**Screening crystals that contain potassium for a target volume per atom**

Calculations with PET-MAD-S 1.6 in UPET are made one candidate at a time to find which of 12 crystals that contain potassium has a volume per atom of 34.7 Å³, within 0.8 Å³.

The table below gives the known mean atomic mass of each candidate.

| candidate | mean atomic mass (u) |
|---|---|
| K2Sn2O3 (I2_13) | 51.9 |
| KSn2As2 (R-3m) | 85.3 |
| K2PtBr4 (P4/mmm) | 84.7 |
| KPdF3 (cubic perovskite) | 40.5 |
| K2ZnCdBi2 (P-6m2) | 112.3 |
| KInTe2 (I4/mcm) | 102.3 |
| K6Br4O (R-3c) | 51.8 |
| K2BiPCO7 (P2_1/m) | 36.8 |
| K2SnI6 (Fm-3m) | 106.5 |
| KLiIBr (R3m) | 63.2 |
| K2PtH6 (Fm-3m) | 31.0 |
| KCl (CsCl type) | 37.3 |

As a guide, earlier data on crystals that contain potassium show that the volume per atom is mostly larger for those whose mean atomic mass is higher.

The first candidate is K2BiPCO7, with a calculated volume per atom of 17.1 Å³. With the result too low, the search turns to a higher mean atomic mass. KInTe2, with 102.3 u, gives 35.0 Å³. The result agrees with the target of 34.7 Å³ within the tolerance. The search ends with this crystal.